### The ionisation energy of films with (11-20) faces that contain arsenic: finding a match to a target

Among 12 films with (11-20) faces that contain arsenic, one with an ionisation energy of 5.408 eV, within 0.020 eV, is sought. Candidates are calculated one at a time with HSE06 in VASP 6.6.1. Relaxation of the structures was done separately, with PBE. The band gap of the candidates, taken from earlier calculations, is listed below.

```
candidate          crystal structure   film  band gap (eV)
In2AsP(11-20)                    R3m  8.6 Å           1.63
Cd2AsCl(11-20)                  P3m1  4.5 Å           2.50
Al4AsP3(11-20)                   R3m  7.9 Å           2.04
AlIn2As3(11-20)                 P3m1  8.5 Å           1.72
Mg2AsI(11-20)                    R3m  4.4 Å           2.57
AlBSbAs(11-20)                   R3m  7.8 Å           1.28
GaIn2SbAs2(11-20)               P3m1  4.4 Å           1.94
GaIn2As2P(11-20)                P3m1  6.3 Å           1.16
AlBAs2(11-20)                    R3m  7.4 Å           1.39
CaGa2As2(11-20)                 R-3m  8.1 Å           0.74
AlInSbAs(11-20)                  R3m  4.4 Å           2.14
AlGaSbAs(11-20)                  R3m  8.5 Å           1.54
```

Among films with (11-20) faces that contain arsenic, a larger band gap mostly goes with a higher ionisation energy, according to earlier results. The search uses this.

First comes AlInSbAs(11-20), which gives 5.584 eV. The value is too high, so GaIn2SbAs2(11-20) is tried next for its smaller band gap of 1.94 eV. It gives 5.418 eV. That meets the target of 5.408 eV, and the search stops after two runs.